At which pressure does InI (Cmcm) attain a heat capacity at 300 K of 26.27 J/(K·mol of atoms), within 0.04 J/(K·mol of atoms)? The question was addressed by a series of PET-OMAD-S calculations in UPET. Runs can be carried out at 1, 2, 3 and 4 GPa and at no other settings.

An initial calculation at 3 GPa resulted in 25.64 J/(K·mol of atoms). A value below the target was obtained, and one run alone gives no direction, so 4 GPa was tried next, with the result 25.41 J/(K·mol of atoms).

From a straight line through the last two points, the target is expected at approximately 0.3 GPa, so the nearest available setting, 1 GPa, was used next, giving 26.29 J/(K·mol of atoms). This lies within the tolerance, and the search was completed.